PET-OMat-S calculations in UPET 0.3.1 locate the pressure that gives Ni3PtSi3Ge (Pm) a density of 8.343 g/cm³, within 0.020 g/cm³. The setup permits calculations at 0, 3, 6 and 9 GPa and at no other settings.

We start at 0 GPa and obtain 8.203 g/cm³. The current result is too low, and pressure raises the density. The search therefore tries 6 GPa next and obtains 8.497 g/cm³. From the last two runs, a linear estimate gives about 2.9 GPa. The closest setting is 3 GPa, and it gives 8.355 g/cm³. That result meets the tolerance, and the search ends after three runs.

The table below lists every run described above, in the order we made them.

| pressure (GPa) | density (g/cm³) |
|---|---|
| 0 | 8.203 |
| 6 | 8.497 |
| 3 | 8.355 |